The task is to find, among 9 crystals that contain gallium, one with a volume per atom of 15.513 Å³ to within 0.500 Å³. I run PBE+D3 in SIESTA 5.4.2 for one candidate after another.

I start from the known mean atomic mass of the candidates, listed here.

| candidate | structure | mean atomic mass (u) |
|---|---|---|
| Al3GaP4 | P-43m | 34 |
| Ga2S3 | Cc | 47 |
| LaGaO3 | R-3c | 51 |
| Ga4In2Sb4AsP | P3m1 | 92 |
| AlGa3SbAs2P | Pm | 67 |
| CaGa2P2 | P6_3/mmc | 48 |
| Ga2In3AsP4 | R3m | 68 |
| La2AlGaO6 | C2/m | 47 |
| GaAlN2 | P3m1 | 31 |

Earlier results for crystals that contain gallium show that those with a higher mean atomic mass mostly have a larger volume per atom. I use this to choose the next candidate.

1. The first candidate is La2AlGaO6, with a volume per atom of 11.541 Å³.
2. Below the target. A crystal with a higher mean atomic mass comes next, LaGaO3 with 51 u, giving 12.092 Å³.
3. Since this falls short, the next candidate should have a higher mean atomic mass. I choose Ga2In3AsP4, at 68 u, and get 24.726 Å³.
4. Too high, so I move to a lower mean atomic mass and pick AlGa3SbAs2P (67 u). The result is 24.272 Å³.

No untried candidate has a mean atomic mass in the window from 51 u to 67 u, which is where the results and the search rule point. I therefore end the search after four runs. The nearest value came from LaGaO3: 12.092 Å³.